Finding the strain along a shortest lattice vector under uniaxial stress at which W3SeS5 (single layer) reaches a target band gap

Here the strain along a shortest lattice vector under uniaxial stress is varied until the band gap of W3SeS5 (single layer) comes to 1.69 eV, allowing 0.01 eV either way. Each run is a PBE calculation in CP2K. Before these calculations, the structures had been relaxed with a different method, r2SCAN. Only the following settings can be run: 0, +0.75, +1.5 and +2.25 %.

Starting at 0 %, the calculation gives 1.77 eV. At an end of the range, the first value was too high. There is nothing further out to try, so the search steps inward to +1.5 %, where the value is 1.62 eV. A straight line through the last two runs reaches the target at about +0.80 %. The nearest available setting is +0.75 %, which gives 1.69 eV. So +0.75 % does the job, giving 1.69 eV. That took three runs altogether.